## Picking a crystal by maximum atomic spin moment from crystals that contain vanadium

Among 9 crystals that contain vanadium, I want the one whose maximum atomic spin moment comes to 0.91 μB within 0.05 μB. The maximum atomic spin moment is calculated with rVV10 in the unnamed code, candidate by candidate.

The volume per atom of every candidate is known from earlier calculations. I list them here.

```
candidate    structure  volume per atom (Å³)
V2Pb2Te5         P-3m1                30.401
VGe2PS5           P3m1                19.524
VSe2             P-3m1                20.805
VTe2         CdI2 type                26.584
VMoO5             P4/n                13.322
TiVMo2S8           P-1                18.406
V2Sn2TeSeS6       P3m1                22.794
ZrHf2VSe8        P-3m1                24.618
VGe2AsS5          P3m1                20.062
```

I go by a trend from earlier results for crystals that contain vanadium: the ones with a larger volume per atom mostly also have a larger maximum atomic spin moment.

I begin with VTe2 and get 1.36 μB.

That is above the target. I move to a smaller volume per atom and take V2Sn2TeSeS6 (22.794 Å³), which gives 1.14 μB.

Drawing a straight line through the last two points, I expect the target near a volume per atom of 18.832 Å³. I take TiVMo2S8 (18.406 Å³) and get 0.61 μB.

Linear estimate: a volume per atom of about 20.890 Å³. Among the remaining crystals VSe2 comes closest at 20.805 Å³. It gives 0.79 μB.

Stopping the search. The rule I followed, together with the results so far, points to a volume per atom between 20.805 Å³ and 22.794 Å³ for the crystal I am after. I have no untried candidate in that window. Of everything I computed, VSe2 came closest, at 0.79 μB.